Problem: which of 10 crystals that contain indium has an effective electron mass of 0.112 mₑ, within 0.010 mₑ? The effective electron mass is calculated with PBEsol in VASP, one candidate at a time. Previous calculations provide the minimum direct gap of all candidates. They are collected in the following table.

| candidate | structure | minimum direct gap (eV) |
|---|---|---|
| Al4GaInP6 | P3m1 | 1.4 |
| SrLaInO4 | I4mm | 3.6 |
| Zr2InAuO6 | Pmm2 | 1.1 |
| LiInSn2O6 | Pmm2 | 0.9 |
| LiInS2 | R-3m | 1.8 |
| Mg2GaIn3O8 | R-3m | 2.0 |
| ScInO3 | C2/m | 2.9 |
| Al2InSbP2 | P3m1 | 0.5 |
| In6MoO12 | R-3 | 2.2 |
| Rb2InAgCl6 | Fm-3m | 0.8 |

The choice is guided by earlier results for crystals that contain indium: in these, a larger minimum direct gap mostly comes with a larger effective electron mass. Zr2InAuO6 is calculated first and gives 0.511 mₑ. Too high. Next is a crystal with a smaller minimum direct gap, namely Al2InSbP2 (0.5 eV), which gives 0.113 mₑ. Al2InSbP2 meets the target with 0.113 mₑ, after two runs.